Among 12 films that contain carbon, find one with an electron affinity of 1.663 eV (tolerance 0.100 eV). Calculations: LDA in SIESTA, one candidate per run. The crystal structures used here were relaxed with PBE first.

Earlier calculations give the band gap of each candidate:

| candidate | crystal structure | film | band gap (eV) |
|---|---|---|---|
| KCaCO3F(11-20) | P-6m2 | 10.3 Å | 4.10 |
| Si3GeC2(100) | C2 | 10.2 Å | 0.20 |
| Si3C(11-20) | R3m | 3.4 Å | 0.75 |
| HfC(110) | zinc blende | 3.6 Å | 0.73 |
| Si2Ge5C3(11-20) | R3m | 6.9 Å | 0.17 |
| CaCN2(11-20) | R-3m | 9.3 Å | 3.01 |
| MgCO3(110) | Pnma | 4.7 Å | 3.94 |
| Al4C3(11-20) | R-3m | 6.7 Å | 1.43 |
| SiC(10-10) | P6_3mc | 5.4 Å, H-capped | 3.10 |
| HfSiC2(11-20) | P6_3mc | 8.3 Å | 1.04 |
| GePb3C2(11-20) | P3m1 | 4.0 Å | 0.44 |
| Si3Ge2C(100) | Imm2 | 3.6 Å | 0.82 |

Among films that contain carbon, those with a larger band gap have mostly had a smaller electron affinity in earlier results. That guides which candidate to try.

Starting with MgCO3(110): 2.864 eV. Since the value is too high, the next candidate is KCaCO3F(11-20), whose band gap is larger (4.10 eV). Result: 1.710 eV. That is the one, so no further candidates need to be checked.